# Finding the biaxial strain in the (001) plane that gives K2BrCl (P4/mmm) a chosen band gap

Calculations with HSE06@PBE in GPAW 26.7.0 determine the biaxial strain in the (001) plane that brings the band gap of K2BrCl (P4/mmm) to 5.93 eV within 0.01 eV. Before these calculations, all structures were relaxed with PBEsol. Calculations can be run at -1, 0, +1 and +2 % and at no other settings.

The first run, at 0 %, gives 5.98 eV. The value is too high, and the direction is not yet known. A second run at −1 % gives 6.03 eV. A straight line through the last two runs reaches the target at about +1.0 %. The nearest available setting, +1 %, gives 5.93 eV. That matches 5.93 eV within tolerance, and the search stops here, after three runs.